Finding the biaxial strain in the (001) plane that gives CaS (rock salt) a chosen volume per atom

Task: find the biaxial strain in the (001) plane at which CaS (rock salt) has a volume per atom of 21.82 Å³, give or take 0.05 Å³. Each run uses LDA in ABINIT 10.8.3. The available settings are -1.5, -0.75, 0, +0.75 and +1.5 %. No others can be run.

At 0 %, the starting point, the value is 21.51 Å³. The result so far is too low. Physics gives a guide here: stretching a crystal usually gives it more volume. Following it, we choose +0.75 % and obtain 21.79 Å³. That lies within the tolerance. The search is complete after two runs.